# Finding the biaxial strain in the (0001) plane that gives Al5Ir (R-3c) a chosen in-plane stress

The target is an in-plane stress of 3.463 GPa for Al5Ir (R-3c), within 0.400 GPa, and the variable to adjust is the biaxial strain in the (0001) plane. Each run was a calculation with RPBE in SIESTA 5.4.2. Because the available runs cover just -1.6, -0.8, +0.8 and +1.6 %, the question can only be answered to the resolution of these settings.

Starting at -1.6 % gives a value of -4.518 GPa. It is known that more stretching needs more tensile stress. As the result up to this point was too low, this pointed towards -0.8 %, which gave -2.053 GPa. A linear estimate based on the last two runs gives about +0.99 %. The nearest available setting is +0.8 %, and there the result is 1.778 GPa. The last two runs, joined by a straight line, point to about +1.50 %. At +1.6 %, the closest setting to that, the value is 3.324 GPa. The result is within the tolerance of the target, so the search finished after four runs.